The question addressed here is what biaxial strain in the (0001) plane gives Cu3TeS3Cl (R3m) a density of 4.688 g/cm³, within 0.009 g/cm³. It is answered by a sequence of PET-OMAD-S calculations in UPET 0.3.1. Calculations are available only at the following settings: 0, +1, +2 and +3 %.

The first run, at 0 %, gives 4.811 g/cm³. So far the result is too high. It is known that stretching a crystal usually lowers its density. The search therefore moves to +1 %, which yields 4.754 g/cm³. The straight line defined by the last two runs meets the target at approximately +2.2 %. The next run is therefore made at +2 %, the nearest available setting, giving 4.693 g/cm³. The deviation from the target is within the tolerance, and the search stops here.